# Search among films that contain gallium for a wanted ionisation energy

The search covers 11 films that contain gallium. Sought: an ionisation energy of 5.361 eV within 0.030 eV, calculated with WC in GPAW, one candidate per run. The crystal structures were relaxed beforehand with PBE.

Candidates and their band gap from prior calculations:

| candidate | crystal structure | film | band gap (eV) |
|---|---|---|---|
| GaAlN2(11-20) | R3m | 7.9 Å | 1.82 |
| Al2Ga3N5(110) | – | 8 Å, Al at the surface | 1.45 |
| GaIn2SbP2(11-20) | P3m1 | 4.3 Å | 1.54 |
| Ga4InAs5(100) | Imm2 | 6.2 Å | 0.39 |
| Ga2AsP(11-20) | R3m | 4.0 Å | 1.76 |
| AlGaO3(100) | C2/m | 17.7 Å | 2.86 |
| Ga3In2P5(100) | Imm2 | 4.0 Å | 1.89 |
| Ga3SbAsP(100) | Imm2 | 8.2 Å | 0.61 |
| Ga2AsN(11-20) | P3m1 | 7.3 Å | 0.57 |
| AlGaPN(11-20) | R3m | 7.1 Å | 0.93 |
| GaInSbAs(11-20) | R3m | 4.4 Å | 1.33 |

The choice of candidate relies on earlier results for films that contain gallium, in which a larger band gap mostly came with a higher ionisation energy.

The first candidate, Ga3SbAsP(100), gives 4.694 eV. Being below the target, this result points to a crystal with a larger band gap. Al2Ga3N5(110), whose band gap is 1.45 eV, gives 5.378 eV. That matches the target within tolerance. The search ends with this crystal.